To find the biaxial strain in its plane that gives ZrHfSeS3O2 (single layer) a band gap of 0.40 eV (within 0.04 eV), I ran SIESTA 5.4.2 with PBEsol at several settings. The calculations can only be done at -2, -1, 0, +1 and +2 %, so those are the values to pick from.

I started at +2 %. That gave 1.17 eV. My first run was at an end of the range. The value came out too high. That leaves settings on one side only, so I moved to +1 %. It gives 1.00 eV. A straight line through the last two runs reaches the target at about −2.5 %. The nearest available setting is −2 %. It gave 0.43 eV. This lies within the tolerance of the target. The search took three runs.

This table sums up the runs above, in order.

```
strain (%)  band gap (eV)
2                    1.17
1                    1.00
−2                   0.43
```